# Biaxial strain in the (001) plane required for a target effective hole mass in WMoSe2S2 (Pm)

WMoSe2S2 (Pm): the biaxial strain in the (001) plane is sought at which the effective hole mass equals 0.976 mₑ within 0.020 mₑ. Runs use r2SCAN+D3(BJ) in VASP. The available settings are limited to -3, -1.5, 0, +1.5 and +3 %.

Run 1 at 0 % yields 0.777 mₑ. Since the value is too low and a single run gives no direction, the next run is at -1.5 %. Result: 0.859 mₑ. By a linear estimate the target lies at about -3.6 %. The next run is at the nearest available setting, -3 %: 0.967 mₑ. This meets the target of 0.976 mₑ within tolerance, so no further runs are needed.